For In2Si2O7 (C2/m), we search for the biaxial strain in the (001) plane that brings the band gap to 2.889 eV within 0.010 eV. Each run is a PBE calculation in GPAW. All structures used here were first relaxed with PBEsol. The choice is limited to -1, 0, +1 and +2 %. Runs at other settings are not possible.

A first run at +2 % yields 2.768 eV.

Since the first run, at the very edge of the range, fell short of the target, the search could only move one way. The run at 0 % followed and returned 2.966 eV.

From the last two runs, a linear estimate gives about +0.8 %. At +1 %, the nearest available setting, the result is 2.883 eV.

Since this is within the tolerance, we stop here.